Calculations with r2SCAN in the unnamed code serve to find the biaxial strain in the (0001) plane that brings the density of ZnAl3GaCdO8 (R3m) to 5.254 g/cm³, to within 0.010 g/cm³. Calculations are available only at -1.5, -0.75, 0, +0.75 and +1.5 %, so the answer must be chosen from these settings.

At -0.75 %, the starting point, the result is 5.356 g/cm³. Because stretching a crystal usually lowers its density, a value that is too high calls for a move to +0.75 %. That setting gives 5.252 g/cm³. With this result inside the tolerance, the search stops.